The task: among 11 crystals that contain cobalt, find one with a density of 9.4 g/cm³, give or take 0.3 g/cm³. Each candidate is calculated separately with MACE-MPA-0, using MACE.

To guide the choice, we use the mean atomic mass, which is known for all candidates:

```
candidate	structure	mean atomic mass (u)
Co3Pt2Re3	P-6m2	140.70
CaCoO2	P4/mmm	32.75
Co2NiIr	Pmmm	92.19
CoCu2Ag2Rh3	P1	88.81
CoPd3Si2Ge2	Pm	72.45
InCo4Ni2Sb	R-3m	73.71
Ta2Co3Si4	P-3m1	72.34
CoCuAgRh	P1	83.31
Co3NiSi8	R-3m	38.35
Ga2CoO4	spinel	37.48
Co4PtSi10	C2/m	47.44
```

Among crystals that contain cobalt, a higher mean atomic mass has mostly gone with a higher density in earlier results, which tells us where to look.

The first candidate is CaCoO2. Its density comes out as 4.4 g/cm³.

Since the result is too low, InCo4Ni2Sb comes next. Its mean atomic mass of 73.71 u is higher. The calculation gives 9.5 g/cm³.

So this crystal is the one we were looking for.